### Finding the strain along [010] under uniaxial stress that gives Ga4In4Se7S (Pm) the wanted band gap

Calculations with GPAW at the PBE+D3(BJ) level are employed to determine the strain along [010] under uniaxial stress at which the band gap of Ga4In4Se7S (Pm) equals 0.706 eV within 0.020 eV. The geometries entering these calculations stem from an earlier relaxation with r2SCAN+D3(BJ). In practice this question can only be addressed at -2.4, -1.2, 0, +1.2 and +2.4 %, since these are the only settings at which runs are possible.

The first run, at 0 %, gives 0.541 eV. The first value undershoots, and to learn which way to proceed a run at +2.4 % is added, which gives 0.378 eV. A straight line through the last two runs reaches the target at about −2.4 %, and the nearest available setting, −2.4 %, gives 0.710 eV. The result is therefore close enough to the target, and the search concluded after three runs.